Calculations with LAK, performed with VASP 6.6.1, are used to establish at which biaxial strain in the (001) plane the minimum direct gap of BaTiO3 (cubic perovskite) comes to 2.392 eV within 0.009 eV. Prior to these calculations, the structures had been relaxed with PBE. The settings open to calculation are restricted to 0, +1, +2 and +3 %.

The first run, at 0 %, gives 2.454 eV.

The first run was made at the outermost setting available, and the value it gave lies above the target. Only settings on one side therefore remain, and the next run is made at +1 %, which gives 2.394 eV. The target of 2.392 eV is reached at +1 %, where 2.394 eV is found, and the search is concluded after two runs.